### Screening crystals that contain zirconium by effective electron mass

We calculate the effective electron mass of 8 crystals that contain zirconium with GLLB-SC in GPAW, one candidate at a time, until one comes within 0.040 mₑ of 0.613 mₑ. Before these calculations, the crystal structures had been relaxed with PBEsol. Here is the band gap for each candidate, as found in earlier calculations.

```
candidate                  band gap (eV)
ZrS2 (P4_2/nmc)                     1.76
CaZrAl2O6 (R32)                     6.51
Ba3ZrTi2O9 (Cmm2)                   4.38
Ba2ZrHfO6 (P4/mmm)                  6.33
ZrHf3O8 (I-42m)                     7.64
ZrO2 (P4_2/nmc)                     7.20
SrZrO3 (cubic perovskite)           6.47
ZrHfTi2O8 (Imm2)                    4.56
```

In earlier results for crystals that contain zirconium, the effective electron mass was mostly larger where the band gap was larger. We use that to pick the next candidate.

Our first calculation is for ZrHf3O8, with a result of 1.125 mₑ.

The result is above the target. Next is SrZrO3, whose band gap is smaller at 6.47 eV, and it comes out at 0.593 mₑ.

The result lies within the tolerance, which makes this crystal the answer.